Using the unnamed code with r2SCAN+D4, runs for AgBr (zinc blende) at different values of share of Ag replaced by Cu are made until the transverse speed of sound comes within 0.02 km/s of 0.63 km/s. We can run at 0, 25, 50, 75 and 100 %, with nothing in between.

At 75 %, the first calculation returns 0.97 km/s. The value lies above the target. Since one run cannot tell which direction helps, a second is made at 50 %, with 0.67 km/s. Going further in the same direction, to 25 %, gives 0.57 km/s, since the last step did not go far enough. Closing this search with no hit. Best result is 0.67 km/s from 50 %. The target, 0.63 km/s, falls between the results for the adjacent settings 25 % and 50 %, and a straight line between them would reach it near 40 %.